The task was to determine the share of Te replaced by S that brings the lattice parameter c of ZnCdTeSe (R3m) to 20.1477 Å within 0.0400 Å. I used PBEsol in VASP 6.6.1 for this. Runs are possible only at the following settings: 0, 33.3, 66.7 and 100 %.

I began at 0 %, which gave 21.0268 Å. With the extreme setting of the first run giving too high a result, every remaining candidate lay on a single side of it. Of these, 33.3 % was tried next, and the calculation returned 20.6980 Å. Drawing a straight line through the last two results, one arrives at about 89 %. The closest setting available is 100 %, and it gave 20.1481 Å. As this is within the tolerance, no further runs were needed. The search took three runs in total.